Among 14 crystals that contain mercury, we look for one whose minimum direct gap comes to 0.51 eV within 0.04 eV, calculating the minimum direct gap with PBE in VASP for one candidate after another.

Earlier calculations provide the mean nearest-neighbour distance for every candidate, as collected below.

```
candidate           mean nearest-neighbour distance (Å)
MgHgSe2 (P6_3mc)                                  2.634
ZnCdHgS3 (Cm)                                     2.434
AgHgAsS3 (Cc)                                     2.370
HgPbS2 (P3m1)                                     2.664
Cd2HgS3 (P3m1)                                    2.576
Mg3ZnHg2Te6 (P3m1)                                2.799
HgCdSe2 (C2)                                      2.599
BeCdHgTe3 (P3m1)                                  2.661
Mg5HgO6 (P2/m)                                    2.136
KHgBr3 (R3c)                                      2.889
MgHgTe2 (P6_3mc)                                  2.837
ZnIn4HgO8 (F-43m)                                 2.165
ZnCdHg2S4 (Cm)                                    2.470
Zn5Hg3S8 (P3m1)                                   2.395
```

Earlier results for crystals that contain mercury show that those with a larger mean nearest-neighbour distance mostly have a smaller minimum direct gap. This guides the choice among the candidates. A first calculation, for MgHgSe2, gives 0.23 eV. Since the result falls short of the target, we turn to a smaller mean nearest-neighbour distance and take ZnCdHg2S4, with 2.470 Å, which gives 0.31 eV. To raise the result, a crystal with a smaller mean nearest-neighbour distance is chosen, namely Zn5Hg3S8 at 2.395 Å, and it yields 0.49 eV. That agrees with 0.51 eV within the tolerance, so this crystal is the one we were looking for.